The question addressed is which of 8 crystals that contain cadmium has a minimum optical phonon frequency of 35 cm⁻¹, within 2 cm⁻¹. The minimum optical phonon frequency is calculated one candidate at a time with PET-OMat-S in UPET. The following table lists the bulk modulus of the candidates, taken from earlier calculations.

\begin{tabular}{lr}
\hline
candidate & bulk modulus (GPa) \\
\hline
MnZnCdS3 (Imm2) & 59.73 \\
Cd5SeS4 (Cm) & 51.13 \\
Mn2CdSi (P4/mmm) & 114.60 \\
CdZnS2 (P3m1) & 58.87 \\
Mg3CdO4 (Cm) & 105.68 \\
CdZnS2 (R3m) & 58.61 \\
MgCd2CuS4 (P3m1) & 56.06 \\
Zn2Cd3SeS4 (R3m) & 54.83 \\
\hline
\end{tabular}

Among crystals that contain cadmium, a higher bulk modulus has mostly been found together with a higher minimum optical phonon frequency in earlier results. The choice of the next candidate is guided by this.

A first calculation was made for Mg3CdO4, giving 77 cm⁻¹.

That is too high, so the next candidate should have a lower bulk modulus: MgCd2CuS4, with a bulk modulus of 56.06 GPa. It gives 36 cm⁻¹.

The result matches the target, 35 cm⁻¹, and this crystal is accepted. The search is completed after two runs.